We look for a minimum direct gap of 1.7 eV, within 0.1 eV, among 11 crystals that contain aluminium. Each candidate gets its own optB88-vdW calculation in SIESTA. The table lists the mean nearest-neighbour distance of each candidate from earlier calculations.

```
candidate  structure  mean nearest-neighbour distance (Å)
LaLuAl2O6        R32                                 2.00
Al3B5N8         Imm2                                 1.58
LaAlO3          R-3c                                 2.04
Al2InAs3        P3m1                                 2.52
Al5As3P2         R3m                                 2.43
YAlO3            R32                                 2.03
LuYAl2O6       P-3m1                                 1.95
NbAlPb2O6      Fm-3m                                 2.12
GaAlP2         P-4m2                                 2.39
Al2InN3        P-3m1                                 2.13
ZnAl4CdO8      F-43m                                 1.96
```

For crystals that contain aluminium, mean nearest-neighbour distance and minimum direct gap mostly move in opposite directions in earlier results. A larger mean nearest-neighbour distance thus points to a smaller minimum direct gap. This rule is limited to crystals that contain aluminium.

Al2InAs3 is calculated first and gives 0.6 eV. The result is below the target, so we pick a crystal with a smaller mean nearest-neighbour distance. This is GaAlP2, with 2.39 Å. It yields 1.7 eV. Its result meets the target of 1.7 eV. This crystal is the answer.